We look for the pressure at which Ge8Se5S3 (C2/m) has a volume per atom of 20.69 Å³. A deviation of up to 0.02 Å³ is accepted. Each run is an r2SCAN calculation with VASP. Only the settings 0, 0.5, 1 and 1.5 GPa are available for runs.

Starting point: 0.5 GPa. This gives 20.99 Å³. The search stands at a value that is too high. It is known that pressure lowers the volume per atom. Following that, the next setting is 1 GPa. It gives 20.84 Å³. From a linear estimate, the target lies at about 1.50 GPa. We pick 1.5 GPa, the nearest available setting, and get 20.69 Å³. That is within the tolerance of the target. The search ends here.